# Finding the biaxial strain in the (001) plane at which AlAs (zinc blende) has a desired minimum direct gap

Using Quantum ESPRESSO with AM05, we searched for the biaxial strain in the (001) plane that brought the minimum direct gap of AlAs (zinc blende) to 1.974 eV, within a tolerance of 0.006 eV. Only the settings -3, -2, -1 and 0 % were available for the calculations.

The starting point was 0 %, with a result of 1.855 eV.

An extreme setting was used first, and its result was too low. This left settings on one side only. Of these, -2 % was calculated next, with a result of 1.938 eV.

A linear estimate from the last two runs placed the target near -2.9 %. The run at -3 %, the closest available setting, yielded 1.970 eV.

The target of 1.974 eV was thus met within the tolerance, and no further runs were made.